# Adjusting biaxial strain in the (001) plane to reach a target strain normal to the plane in Ti2SiTe6 (C2/m)

For Ti2SiTe6 (C2/m), the biaxial strain in the (001) plane is varied until the strain normal to the plane comes to -1.345 % within 0.200 %, with each run calculated by PBE+D3(BJ) in VASP. The available settings are -2, -1, +1 and +2 %, and runs at settings in between are not possible.

Starting at +2 %, the calculation gives -1.768 %.

The value so far is too low. Because a crystal that is stretched in a plane usually gets thinner across it, the next run uses -1 %, which gives 0.767 %.

Since -1 % and +2 % bracket the target, +1 % is tried next and gives -0.834 %.

At this point the search stops with no setting inside the tolerance. For the neighbours +1 % and +2 % the results enclose -1.345 %, and the nearer one is +2 %, with -1.768 %. Drawing a straight line between the two results gives about +1.5 % for the target.